## Point defects in crystals that contain sulfur: screening for a given change in volume per atom

Goal: find which of 12 point defects in crystals that contain sulfur comes to a change in volume per atom of 0.45 %, within 0.10 %. I ran PET-OMat-S+D3(BJ) in UPET 0.3.1, one candidate after another. The table below gives the distance to the site's neighbours of each candidate, taken from earlier calculations.

| candidate | crystal structure | defect | mean distance to neighbours (Å) |
|---|---|---|---|
| WSeS | P-6m2 | As-doped, cell of 24 atoms | 2.57 |
| ZrHfSe2S2 | P3m1 | Br-doped, +2.4% biaxial strain in the (0001) plane, cell of 24 atoms | 2.80 |
| W4SeS7 | P3m1 | Cl-doped, cell of 36 atoms | 2.51 |
| Ga3InSe3S | P3m1 | P-doped, cell of 32 atoms | 2.34 |
| TiSn2Se5S | P3m1 | Sb-doped, cell of 36 atoms | 2.95 |
| Al2CS | P3m1 | Ga-doped, cell of 36 atoms | 1.93 |
| In4TeSe2S | P3m1 | N-doped, cell of 32 atoms | 2.17 |
| PtSnSe2S2 | P2/m | Nb-doped, cell of 24 atoms | 2.58 |
| MgCd2Se2S | Imm2 | Br-doped, −1.2% biaxial strain in the (001) plane, cell of 30 atoms | 2.83 |
| Hf4SeS7 | P3m1 | Cl-doped, cell of 36 atoms | 2.67 |
| WMo3Se3S5 | Pm | As-doped, cell of 24 atoms | 2.57 |
| ZnCd2SeS2 | P3m1 | 25% As | 2.58 |

In earlier results for point defects in crystals that contain sulfur, the change in volume per atom is mostly larger when the distance to the site's neighbours is larger. This trend guides the choice. I started with P-doped Ga3InSe3S, which gives -1.03 %. That is too low, so next is a crystal with a larger distance to the site's neighbours: Cl-doped Hf4SeS7, with 2.67 Å. It gives -0.19 %. Linear estimate: distance to the site's neighbours of about 2.92 Å. Nearest candidate left: Sb-doped TiSn2Se5S (2.95 Å), result 0.48 %. This crystal is the match, and the search is finished after three runs.